Using r2SCAN in VASP 6.6.1, we calculate the minimum direct gap of 15 crystals that contain sulfur one after another until one reaches 1.75 eV within 0.10 eV. The table below lists the mean atomic mass of each candidate, which is known beforehand.

| candidate | structure | mean atomic mass (u) |
|---|---|---|
| YAgTeS | Pmm2 | 89 |
| Cs2AlGaS4 | C2 | 61 |
| NaBiS2 | Fdd2 | 74 |
| LuScAl2S6 | P2_1/c | 47 |
| Sc2PbB2S7 | R32 | 45 |
| Sn2Sb2Te3S2 | Cm | 103 |
| Cd3HgSe2S2 | Cm | 95 |
| Zr2HfPb3S9 | P3m1 | 85 |
| Mg3ZnS4 | P3m1 | 33 |
| ZnAlAsS | R3m | 50 |
| Ca3SeS2 | P-3m1 | 44 |
| In2S3 | R-3c | 65 |
| Zn3Cd2SeS4 | R3m | 63 |
| Sc2GeS4 | I-4m2 | 42 |
| Sr2SnS4 | Ama2 | 60 |

Earlier results for crystals that contain sulfur show that those with a higher mean atomic mass mostly have a smaller minimum direct gap, and this trend guides the choice among the candidates.

A first calculation for YAgTeS gives 0.89 eV.

Being below the target, this points to a crystal with a lower mean atomic mass, and NaBiS2, at 74 u, yields 1.61 eV.

The straight line through the last two results meets the target at a mean atomic mass of about 71 u, so In2S3, with 65 u, comes next. It gives 1.23 eV.

The result for In2S3 moves away from the target, against the rule of thumb, so mean atomic mass alone does not determine the outcome. We continue the search. To bring the value up, we select Sr2SnS4, whose mean atomic mass of 60 u is lower, and obtain 3.09 eV.

The last two results place the target at a mean atomic mass of about 64 u on a straight line. Nearest among the remaining crystals is Zn3Cd2SeS4 (63 u), which gave 1.74 eV.

This crystal is the one sought, and the search ends.